# ZnSnO3 (R3c): the biaxial strain in the plane normal to [001] that gives a chosen shortest interatomic distance

Calculations with PBEsol in the unnamed code are used to find the biaxial strain in the plane normal to [001] that brings the shortest interatomic distance of ZnSnO3 (R3c) to 1.994 Å, within 0.002 Å. Calculations can be done at -2.28, -1.99, 0 and +1.46 % and at no other setting.

The first value, obtained at -2.28 %, is 1.975 Å. It is known that stretching a crystal usually moves its atoms apart. With the current value too low, the search continues at 0 %, which yields 1.995 Å. This agrees with 1.994 Å to within the tolerance, and the search is complete. Interpolation between the runs places an exact value of 1.994 Å at about -0.114 %.